Calculations with r2SCAN+D3(BJ) in VASP 6.6.1, done one candidate at a time, were used to find which of 12 crystals that contain sulfur has an effective electron mass of 0.22 mₑ, within 0.01 mₑ. Before these calculations, all crystal structures were relaxed with PBE+D3(BJ). The table lists the band gap for each candidate, from previous calculations.

```
candidate          band gap (eV)
Sn2SeS3 (Pmc2_1)           0.993
In4TeSe2S (Cm)             0.642
GaIn3Se3S (P3m1)           0.873
HgS (P3_221)               1.484
Bi2Sb2Se3S3 (Pm)           0.393
ZnPS3 (C2/m)               2.586
BiSb3S6 (R3m)              0.449
GaInS2 (P-6m2)             1.465
Sb4Se5S (Pmn2_1)           1.015
Sb2S3 (Pnma)               1.345
Sb8SeS11 (Pm)              1.290
GaIn3Se2S2 (P3m1)          0.855
```

Previous results for crystals that contain sulfur say that a larger band gap mostly means a larger effective electron mass, at least within this group. The search relies on that. First candidate: Sb2S3, with an effective electron mass of 0.46 mₑ. Above target, so the next candidate has a smaller band gap: Bi2Sb2Se3S3 at 0.393 eV. It gives 0.22 mₑ. This crystal meets the target within the tolerance. Total: two runs.